For ScAgO3 (P6_3cm), we look for the pressure at which the lattice parameter c equals 11.115 Å to within 0.005 Å. Each run uses PET-OMAD-S in UPET. The available runs cover 0, 2, 4 and 8 GPa and no other settings.

The first run, at 0 GPa, gives 11.220 Å. The value so far is too high. Since pressure usually shortens the lattice parameters, the next run moves to 4 GPa. It gives 11.165 Å. A linear estimate from the last two runs puts the target near 7.6 GPa. We run at 8 GPa, the closest available setting, and obtain 11.115 Å. That meets the target of 11.115 Å within the tolerance. The search ends after three runs.